Screening crystals that contain germanium by Debye temperature

Among 9 crystals that contain germanium, we seek one with a Debye temperature of 817.02 K, allowing a deviation of 10.00 K. Each candidate is calculated separately with PET-OMat-S, using UPET 0.3.1. The following table lists the candidates together with their mean nearest-neighbour distance, which earlier calculations had already provided.

| candidate | structure | mean nearest-neighbour distance (Å) |
|---|---|---|
| CaGe2 | R-3m | 2.7315 |
| Ti2TaNi2PdGe3 | Amm2 | 2.4774 |
| AlNi4Ge3 | Im-3m | 2.5428 |
| GeSe2 | I-42d | 2.4010 |
| Si20Ge2SnPb | P1 | 2.3931 |
| Si5Ge6Sn | Pmm2 | 2.4400 |
| Mn3Co2PtGe6 | Cmmm | 2.4913 |
| InNi4Ge3 | Im-3m | 2.6153 |
| SiGe5N8 | F-43m | 1.8979 |

In earlier results for crystals that contain germanium, a lower Debye temperature mostly appears together with a larger mean nearest-neighbour distance, and the search used this relation to decide which candidates to calculate. A first calculation, for Mn3Co2PtGe6, returns 400.53 K. That result is too low, so the next candidate is a crystal with a smaller mean nearest-neighbour distance: SiGe5N8, whose mean nearest-neighbour distance is 1.8979 Å. It gives 816.49 K. That result matches the target of 817.02 K, so this crystal is the one that was sought.